Among 15 crystals that contain tellurium, we look for a band gap of 1.4 eV, allowing 0.1 eV. Candidates are calculated one after another with PBEsol in CP2K. Before the calculations, the structures were relaxed using r2SCAN. Each candidate's mean atomic mass is already available, as shown below.

```
candidate,structure,mean atomic mass (u)
Sr2CuTeO6,I4/m,46.24
Zr5Te4,I4/m,107.39
CdHg3Pb2Te4Se2,Cm,149.74
K2TeO3,P-3,42.30
CdPb4Te5,I4/m,157.92
K3NaTe2O8,P-3m1,37.39
Bi2TeO2,I4/mmm,115.51
BaTeO3,P2_1/m,62.59
V4GaTe8,F-43m,99.56
ZnCd6Te6Se,Cm,113.17
BaMgTe2O7,Ama2,48.08
Sr2MgTeO6,P4/mmm,42.31
LaTeF,P6_3mc,95.17
IrTe2,Pa-3,149.14
MoTeO6,P4/mbm,39.94
```

In earlier results for crystals that contain tellurium, candidates with a higher mean atomic mass were mostly those with a smaller band gap. This informs which one we try next.

The first result, for Zr5Te4, is 0.0 eV.

Since the value falls short, we try BaTeO3, whose mean atomic mass is lower at 62.59 u. It gives 2.7 eV.

A linear estimate from the last two points suggests a mean atomic mass near 84.16 u. Of those left, LaTeF, at 95.17 u, comes closest and yields 1.4 eV.

This crystal is the one we were looking for, and the search ends here after three runs.